How the strain along [110] under uniaxial stress sets the minimum direct gap of BaSrHfSnO6 (F-43m)

Calculations with PBEsol, run in VASP 6.6.1, are used to find the strain along [110] under uniaxial stress that brings the minimum direct gap of BaSrHfSnO6 (F-43m) to 3.934 eV, allowing 0.007 eV either way. The choice is limited, as the calculations can be carried out only at -0.75, 0, +0.75 and +1.5 %.

We begin at 0 %, which yields 4.046 eV.

The result lies above the target. To learn which way to move, we need a second point, so the next run is at +0.75 %. It comes out at 3.992 eV.

If the last two results are joined by a straight line, the target lies at about +1.56 %. The nearest setting available, +1.5 %, gives 3.934 eV.

That lies within the tolerance, and no further runs are needed.